Using vdW-DF-cx in VASP 6.6.1, we calculate the density of candidates from a set of 11 crystals of two elements, one at a time, until one lies within 0.5 g/cm³ of 16.0 g/cm³. The following table gives the known mean atomic mass for each candidate.

```json
[
  {"candidate": "InPd (rock salt)", "mean atomic mass (u)": 110.62},
  {"candidate": "CuPt (P4/nmm)", "mean atomic mass (u)": 129.31},
  {"candidate": "TiO (WC type)", "mean atomic mass (u)": 31.93},
  {"candidate": "Au2Pb (cubic Laves)", "mean atomic mass (u)": 200.38},
  {"candidate": "SrMg2 (P6_3/mmc)", "mean atomic mass (u)": 45.41},
  {"candidate": "Mg3Sb2 (P-3m1)", "mean atomic mass (u)": 63.29},
  {"candidate": "KCl (rock salt)", "mean atomic mass (u)": 37.27},
  {"candidate": "BN (Fmm2)", "mean atomic mass (u)": 12.41},
  {"candidate": "Hf2N (P-6m2)", "mean atomic mass (u)": 123.66},
  {"candidate": "SnSe2 (CdI2 type)", "mean atomic mass (u)": 92.22},
  {"candidate": "BeTe (zinc blende)", "mean atomic mass (u)": 68.31}
]
```

Earlier results for crystals of two elements show that those with a higher mean atomic mass mostly have a higher density. We use this to guide the choice.

For BN, the first crystal we try, the result is 2.3 g/cm³. Since the result is too low, the next candidate should have a higher mean atomic mass. We take CuPt (129.31 u) and get 16.1 g/cm³. This is the one we were looking for, found after two runs.